The strain normal to the plane of NbV (Cmmm) should come to -1.3 %, within 0.3 %. I search over the biaxial strain in the (010) plane, with PBE in VASP 6.6.1. I have no settings other than -2.4, -1.2, +1.2 and +2.4 % to work with.

The first run, at -2.4 %, gives 2.8 %. Current result: too high. Because a crystal that is stretched in a plane usually gets thinner across it, the next setting is -1.2 %. It gives 1.5 %.

From a straight line through the last two runs: about +1.4 %. Next run at +1.2 %, the closest I can use. Result: -1.4 %. This result is within the tolerance, so no further runs are needed.